## Setting the density of states near the Fermi level of ScTiAlBiO6 (R3) with the biaxial strain in the (0001) plane: a worked example

Our task concerns ScTiAlBiO6 (R3). We look for the biaxial strain in the (0001) plane at which its density of states near the Fermi level is 0.279 states/eV per atom, within 0.005 states/eV per atom. The calculations use PBEsol and run in VASP 6.6.1. Keep in mind that only a few settings are available. They are -1.6, 0, +0.8 and +1.6 %.

Let us start with +1.6 %. The result is 0.265 states/eV per atom. A result that is too low at the outermost setting leaves only one direction open. The subsequent run therefore used +0.8 %, for which the value was 0.268 states/eV per atom. A straight line through the two latest points crosses the target at roughly −2.13 %. So we go to −1.6 %, the nearest setting. This gives 0.361 states/eV per atom. Runs at −1.6 % and +0.8 % enclose the target. The next setting, 0 %, sits between them. It yields 0.282 states/eV per atom. This value lies within the tolerance. The search ends after four runs.